## Which biaxial strain in its plane gives CdCl2 (single layer) the ionisation energy we want?

The task is to find the biaxial strain in its plane at which CdCl2 (single layer) has an ionisation energy of 8.86 eV, within 0.01 eV. I use HSE06 in VASP for the calculations. For the structures themselves I relied on a prior relaxation with PBEsol. You can choose among -1, 0, +1 and +2 %, since these are the settings at which runs can be done.

My first run, at 0 %, gives 8.90 eV. The value is above the target. With a single run I cannot tell the direction, so I try +1 % next and get 8.94 eV. A straight line through the last two runs reaches the target at about −1.0 %. The nearest setting available is −1 %, and it gives 8.86 eV. That is close enough to 8.86 eV, and the search ends.

The following table gathers the runs described above, listed in the order I ran them.

```
strain (%),ionisation energy (eV)
0,8.90
1,8.94
-1,8.86
```